## Screening crystals that contain caesium by minimum direct gap

Among 10 crystals that contain caesium, the aim was a minimum direct gap of 5.87 eV to within 0.30 eV. Each candidate was calculated in turn with GLLB-SC in GPAW. The geometries used here came from an earlier relaxation with LDA.

The table gives the mean atomic mass of each candidate, known in advance.

```
candidate                  mean atomic mass (u)
CsPbBr2F (P4/mmm)                         103.8
Cs2ZnS2 (Ibam)                             79.1
CsTlF3 (Fm-3m)                             78.9
Cs2GeCl6 (Fm-3m)                           61.2
Cs2HgF4 (I4/mmm)                           77.5
Cs2Pb2Br3Cl3 (Cm)                         102.6
Cs2HfF6 (P-3m1)                            62.0
Cs2ZrF6 (P-3m1)                            52.3
Cs2TeCl6 (Fm-3m)                           67.3
CsPbI3 (cubic perovskite)                 144.2
```

In earlier results for crystals that contain caesium, the minimum direct gap was mostly smaller when the mean atomic mass was higher. The candidates were chosen with this in mind.

The search began with Cs2Pb2Br3Cl3, at 2.85 eV. This was too low, so the next candidate had a lower mean atomic mass: Cs2ZnS2, at 79.1 u. It gave 5.79 eV. This crystal was the one sought, which ended the search.